We want the biaxial strain in the (001) plane at which NiGe (Pnma) has a mean nearest-neighbour distance of 2.3135 Å, within 0.0005 Å. The calculations for this are done with r2SCAN in the unnamed code. We can only run the calculations at the following settings: -3, -2, -1 and 0 %. Values in between are not available.

We start at 0 % and get 2.3245 Å. The value so far is too high. Since stretching a crystal usually moves its atoms apart, the next run uses -1 %, and it gives 2.3207 Å. A straight line through the last two runs reaches the target at about -2.9 %. The nearest setting available is -3 %, and it gives 2.3136 Å. We have hit the target of 2.3135 Å closely enough, so no more runs are needed. In total the search took three runs.